This section looks for the share of As replaced by P that gives ZrAs2 (Pnma) a formation energy of -0.986 eV/atom, within 0.008 eV/atom. All runs use PET-OMat-S in UPET. Calculations are available only at 0, 37.5, 50, 87.5 and 100 %.

A first calculation at 37.5 % yields -0.875 eV/atom. This is above the target. A second point is needed to see the trend. At 50 % the value is -0.884 eV/atom. The last step went the right way but not far enough. The next run is at 87.5 %, further on. It gives -0.949 eV/atom. Further in the same direction lies 100 %. The run there gives -0.983 eV/atom. The result matches the target of -0.986 eV/atom within the tolerance. No further run is needed.